HISS calculations in the unnamed code are run on 11 crystals that contain tellurium, one at a time, until one shows a band gap of 0.52 eV within 0.10 eV. The geometries come from a prior relaxation with r2SCAN. The candidates and their known mean atomic masses:

| candidate | mean atomic mass (u) |
|---|---|
| MgSnPb2Te4 (P2/m) | 133.5 |
| Zn4Te3Se (P-4m2) | 90.4 |
| ZnCdTe2 (P3m1) | 108.2 |
| BaNa2SiTe4 (I-42m) | 90.2 |
| ZnSnPb2Te4 (P2/m) | 138.6 |
| La2BiTe (I4_1/amd) | 153.6 |
| Pt4GeTe5 (R-3m) | 149.1 |
| Cu3SbTe4 (I-42m) | 102.8 |
| Mg3ZnTe4 (P-43m) | 81.1 |
| Cd3Te2Se (Imm2) | 111.9 |
| HgSnPb2Te4 (P2/m) | 155.5 |

The choice follows a trend from earlier results for crystals that contain tellurium: where the mean atomic mass is higher, the band gap is mostly smaller.

The first candidate is Cd3Te2Se, with a band gap of 1.71 eV.

The value is too high. Moving to a higher mean atomic mass, we take ZnSnPb2Te4, whose mean atomic mass is 138.6 u, and obtain 0.00 eV.

The last two results, joined by a straight line, point to a mean atomic mass of roughly 130.5 u. Among those left, MgSnPb2Te4 is closest at 133.5 u, and its result is 0.50 eV.

This crystal is the one that was looked for, so the search ends after three runs.